**Finding a specified minimum direct gap among crystals that contain potassium**

Which of 14 crystals that contain potassium has a minimum direct gap of 3.71 eV, within 0.10 eV? We answer this by calculating one candidate at a time with PBE in Quantum ESPRESSO. Before the search, the mean atomic mass of each candidate is available. The values are these:

| candidate | structure | mean atomic mass (u) |
|---|---|---|
| CsKSnH6O6 | R3 | 26.18 |
| KTaO3 | Amm2 | 53.61 |
| K2NaNb3O9 | P3m1 | 34.93 |
| KAlF4 | I-4m2 | 23.68 |
| KGaF4 | I4/mcm | 30.80 |
| KScHf2O6 | Pmm2 | 53.70 |
| KHf2BiO6 | P4/mmm | 70.11 |
| K4TaSbO6 | P3 | 46.26 |
| KCuHgI4 | P222 | 115.83 |
| K3GaSe3 | P2_1/c | 60.56 |
| KTi2BiO6 | Pmm2 | 43.98 |
| KSrHfBiO6 | F-43m | 61.02 |
| KI | NiAs type | 83.00 |
| KScTi2O6 | Amm2 | 27.58 |

To guide the choice, we rely on a trend seen in earlier results for crystals that contain potassium: where the mean atomic mass is higher, the minimum direct gap is mostly smaller.

1. We start with KAlF4 and obtain a minimum direct gap of 6.39 eV.
2. That is too high, so a crystal with a higher mean atomic mass is next: KI, with a mean atomic mass of 83.00 u. It gives 3.77 eV.

This crystal is therefore the one we were looking for, and the search ends after two runs.